For Hg2SeS (P3m1), the biaxial strain in the (0001) plane is sought that yields a mean nearest-neighbour distance of 2.607 Å, with a tolerance of 0.001 Å. Answers are obtained from PBE calculations carried out with VASP. The set of settings at which runs were possible comprises -2.25, -1.5, -0.75 and 0 % and no others.

An initial calculation at 0 % yields 2.630 Å. The value obtained so far is too high. Since stretching a crystal usually moves its atoms apart, the next run used -1.5 %, which gave 2.615 Å. A linear estimate from the last two runs gives about -2.30 %. The nearest setting that can be used is -2.25 %, yielding 2.607 Å. This value lies within the tolerance, and the search therefore ends after three runs.